Finding the biaxial strain in its plane that gives CrPSe4 (single layer) a chosen ionisation energy

This section looks for the biaxial strain in its plane that gives CrPSe4 (single layer) an ionisation energy of 5.529 eV, allowing a tolerance of 0.020 eV. The calculations were carried out with PBEsol in VASP. Only a fixed set of settings was available for the calculations, namely 0, +1.5, +3 and +6 %, so the answer has to be one of these.

I started at 0 %, which gives 5.177 eV. The first run used the setting at one end of the available range, and the value it gave was too low. This meant that only the settings on one side of it were left to try, so the next run used +1.5 %, which gave 5.278 eV.

A straight line through the last two runs reaches the target at about +5.2 %. The nearest available setting is +6 %, which gives 5.522 eV. This lies close enough to the target of 5.529 eV, and the search was therefore stopped after three runs.

A summary of each run, in the sequence in which they were made, is given in the table below.

| strain (%) | ionisation energy (eV) |
|---|---|
| 0 | 5.177 |
| 1.5 | 5.278 |
| 6 | 5.522 |